## Searching among sheets that contain selenium for a given minimum direct gap

We look for a minimum direct gap of 2.34 eV, within 0.07 eV, among 14 sheets that contain selenium. The candidates are calculated one after the other with PBE+D3(BJ), run in the unnamed plane-wave code. We start from values found in earlier calculations. The following table gives the mean nearest-neighbour distance for each candidate.

```
candidate                    form  mean nearest-neighbour distance (Å)
GaIn3Se4                 2 layers                                 2.59
Ga4In2SeS5               2 layers                                 2.40
GeSn2Se5S            single layer                                 2.60
In2TeSe                  2 layers                                 2.75
WMoSe3S                  2 layers                                 2.47
ZnCd3Se4             single layer                                 2.63
ZnSnSe2      parallel, Se over Zn                                 2.56
Sb2Se3                   4 layers                                 2.68
Ga3In3TeSe5              2 layers                                 2.54
Al2SeS               single layer                                 2.38
Sb2TeSeS             single layer                                 2.79
Sn4Se5S3                 2 layers                                 2.65
Ga3SeS2              single layer                                 2.37
GeSn2Se6                 3 layers                                 2.62
```

A trend from earlier results guides the choice. Among sheets that contain selenium, those whose mean nearest-neighbour distance is larger mostly have a minimum direct gap that is smaller.

First in line is Ga3In3TeSe5. The calculated minimum direct gap is 1.18 eV.

Too low. To bring the value up, we move to a smaller mean nearest-neighbour distance. The next candidate is Ga3SeS2 with 2.37 Å, and it gives 2.33 eV.

This crystal meets the target of 2.34 eV. The search took two runs.